# Finding the strain along [0001] under uniaxial stress at which CoNi2Si6 (P-3m1) has the required mean nearest-neighbour distance

The aim is to find the strain along [0001] under uniaxial stress at which the mean nearest-neighbour distance of CoNi2Si6 (P-3m1) comes to 2.318 Å, within 0.001 Å, using SevenNet-0 calculations in SevenNet. Calculations can be carried out only at the following settings: -2.4, -1.2, 0, +1.2 and +2.4 %.

The first run, at +2.4 %, gives 2.322 Å. So far the result is too high, and stretching a crystal usually moves its atoms apart. This points to 0 % as the next setting, which yields 2.315 Å. The last two runs, joined by a straight line, put the target near +1.0 %. +1.2 % is the closest available setting and gives 2.318 Å. This is within the tolerance of the target, and the search ends.